Searching crystals that contain scandium for a desired density

Using PBE in VASP, we went through 10 crystals that contain scandium one candidate at a time, looking for one with a density of 6.9 g/cm³, within 0.2 g/cm³.

Below, the candidates are listed together with their known mean atomic mass.

```
candidate             mean atomic mass (u)
Sc3AlInN5 (Cm)                        34.7
SrSc2SnO6 (R3)                        39.2
Y2Sc4AlN7 (C2/m)                      34.5
Y3ScAl6In2N12 (P31m)                  36.3
Sc2TiN3 (Immm)                        30.0
Sc3B5N8 (C2)                          18.8
ScAl2BN4 (P3m1)                       20.7
Sc2SiSnO7 (Cm)                        31.7
Sc2TaBiN4 (P-6m2)                     67.0
ScIn3Pt2 (R3m)                       129.9
```

We are guided by earlier results for crystals that contain scandium, in which a higher mean atomic mass mostly came with a higher density.

The search starts with Y2Sc4AlN7, which gives 4.7 g/cm³. To bring the result up, we pick a crystal with a higher mean atomic mass, namely SrSc2SnO6 (39.2 u), and obtain 4.9 g/cm³. This is too low, so we turn to a crystal with a higher mean atomic mass: Sc2TaBiN4, whose mean atomic mass is 67.0 u. It gives 9.0 g/cm³. None of the candidates left untried has a mean atomic mass between 39.2 u and 67.0 u, which is where the results and the search rule place the crystal we want. We therefore close the search without a match. Of all the crystals computed, SrSc2SnO6 came nearest, at 4.9 g/cm³.